This search looks for the biaxial strain in the (0001) plane that gives WMoTe4 (P-3m1) a minimum direct gap of 0.85 eV. The tolerance is 0.01 eV. Each run uses rev-vdW-DF2 in Quantum ESPRESSO. Only -0.75, 0, +0.75 and +1.5 % can be used. Other settings are not available for runs.

The first run is at -0.75 %. It gives 0.97 eV. Run one sat at the edge of the available settings. It came out too high. The remaining candidates all lie on one side. Next is 0 %. Its value is 0.91 eV. A straight line through the last two runs reaches the target at about +0.75 %. The nearest available setting is +0.75 %. It gives 0.85 eV. This lies within the tolerance. The search took three runs.